This section searches 10 crystals of space group P-43m for a shear modulus of 113.26 GPa within 4.00 GPa, calculating one candidate at a time with r2SCAN+D3(BJ) in VASP. The following table lists the candidates together with their mean nearest-neighbour distance, taken from earlier calculations.

| candidate | mean nearest-neighbour distance (Å) |
|---|---|
| Al4Sb3P | 2.511 |
| Ga3AlN4 | 1.909 |
| Al4PN3 | 1.983 |
| Al4SbAs3 | 2.488 |
| SnBr4 | 2.456 |
| SnCl4 | 2.298 |
| AlIn3N4 | 2.002 |
| Al4Sb3As | 2.558 |
| SnI4 | 2.685 |
| Al4As3P | 2.404 |

For crystals of space group P-43m, previous calculations indicate that the shear modulus is mostly lower where the mean nearest-neighbour distance is larger. The candidates are selected on this basis.

1. For Al4PN3, the first candidate, the calculation gives 96.05 GPa.
2. The result falls short of the target. The next candidate is therefore Ga3AlN4, whose mean nearest-neighbour distance is smaller at 1.909 Å. Its result is 115.48 GPa.

Since this crystal matches the target of 113.26 GPa, the search concludes with it.